The task is to find, among 12 crystals that contain magnesium, a crystal with a band gap of 1.10 eV, within 0.07 eV. We calculate the band gap for one candidate after another, with PBEsol in FLEUR. The crystal structures used here had been relaxed beforehand with PBE. For every candidate the mean atomic mass is known in advance, as listed below.

| candidate | structure | mean atomic mass (u) |
|---|---|---|
| MgZnCl4 | Cmmm | 38.58 |
| PrMgCd2 | Heusler | 97.51 |
| BaMg2As2 | P-3m1 | 67.16 |
| MgCd2S3 | I-4m2 | 57.55 |
| MgIn2O4 | spinel | 45.42 |
| Li4Mg2SnPb | R-3m | 50.28 |
| CaMgRh4O8 | F-43m | 43.14 |
| BaMg2Sb2 | P-3m1 | 85.89 |
| MgPb | P4/mmm | 115.75 |
| Li2MgBi | P4/mmm | 61.79 |
| BaMg2P2 | P-3m1 | 49.58 |
| PrMg3 | Fm-3m | 53.46 |

To choose among the candidates, we use a trend seen in earlier results for crystals that contain magnesium: those with a higher mean atomic mass mostly show a smaller band gap. Our starting candidate is PrMg3. Its band gap turns out to be 0.00 eV. This is too low, so we turn to a crystal with a lower mean atomic mass: MgZnCl4, whose mean atomic mass is 38.58 u. It gives 3.16 eV. A linear estimate gives a mean atomic mass of about 48.28 u. Among the remaining candidates, BaMg2P2 comes closest at 49.58 u. It gives 1.11 eV. This crystal is the one we were looking for, so the search ends here.